The aim is a density of 4.46 g/cm³ for GaInS2 (P-6m2), within 0.01 g/cm³, by changing the pressure. Each setting was calculated with PBE+D3(BJ), using the unnamed plane-wave code. Keep in mind that we can only run the calculations at 0, 0.5, 1, 1.5 and 2 GPa, so the answer has to be one of those settings.

I started at 0 GPa, which gives 4.32 g/cm³.

The current result is too low, and pressure raises the density. Putting those two together, the next setting to try was 0.5 GPa. It gave 4.39 g/cm³.

A linear estimate from the last two runs suggests 1.00 GPa. I ran the nearest available setting, 1 GPa, and got 4.45 g/cm³.

Since this is within the tolerance, the search is finished, with three runs in total.